Which strain along [010] under uniaxial stress gives TiGe2 (Fddd) a transverse strain of -0.246 %? We accept results within 0.030 %. The calculations use GPAW with PBEsol. The available settings are -3, -1.5, +1.5 and +3 %. Runs at any other setting are not possible.

The first run, at +1.5 %, gives -0.127 %. So far the result is too high. Because a crystal that is stretched in one direction usually shrinks across it, the next setting is +3 %. It gives -0.255 %. The result lies within the tolerance of the target value. We stop.